We ask which of 10 films that contain tin has a work function of 4.220 eV, within 0.070 eV. The work function is calculated with PBEsol in the unnamed plane-wave code, one candidate at a time. As a starting point, the following table gives the mean nearest-neighbour distance of each candidate, taken from earlier calculations.

```
candidate         crystal structure                               film  mean nearest-neighbour distance (Å)
Na2ZrSn(100)                      –            10 Å, Zr at the surface                                3.120
CuAu2Sn3(10-10)               P-3m1                              3.7 Å                                2.647
AuSn2Sb2(100)                  Aea2                             13.1 Å                                2.753
Si3GeSnC3(11-20)                R3m                              5.0 Å                                1.926
SnTeSe(11-20)                  P3m1                              8.3 Å                                2.689
Na3Sn(100)                   I4/mmm                              9.6 Å                                3.194
Ge3Sn3Cl2(10-10)                  –  11 Å, H-capped, Cl at the surface                                2.411
FeSn(10-10)                  P6/mmm                              7.5 Å                                2.587
AuSn(10-10)               NiAs type                              7.5 Å                                2.778
Sn4Pb(100)                    I-4m2                              7.0 Å                                2.948
```

Earlier results for films that contain tin show that those with a larger mean nearest-neighbour distance mostly have a smaller work function. This trend guides the choice among the candidates.

Starting with Na2ZrSn(100), we obtain a work function of 3.143 eV. Being below the target, this result leads us to CuAu2Sn3(10-10), which has a smaller mean nearest-neighbour distance of 2.647 Å. The calculation returns 4.445 eV. Drawing a straight line through the two most recent results, the target corresponds to a mean nearest-neighbour distance of roughly 2.729 Å. Of the candidates left, AuSn2Sb2(100) (2.753 Å) is nearest, and its result is 4.251 eV. This crystal is therefore the one being looked for, and the search stops.